Problem: find the biaxial strain in the (0001) plane for which the calculated in-plane stress of Mg3BiSb (P3m1) lies within 0.10 GPa of -1.48 GPa. Method: PBE, in SIESTA 5.4.2. Only the following settings are available for runs: -1.6, -0.8, +0.8 and +1.6 %.

The first run, at +1.6 %, gives 1.32 GPa. At this stage the value is too high. Physics helps with the next step: more stretching needs more tensile stress. We therefore choose -0.8 %, which gives -0.72 GPa. A straight line through the last two runs reaches the target at about -1.69 %. The nearest available setting is -1.6 %, which gives -1.50 GPa. Since this is within the tolerance, the search is finished after three runs.

For reference, all runs are collected in the following table in the order they were made.

| strain (%) | in-plane stress (GPa) |
|---|---|
| 1.6 | 1.32 |
| -0.8 | -0.72 |
| -1.6 | -1.50 |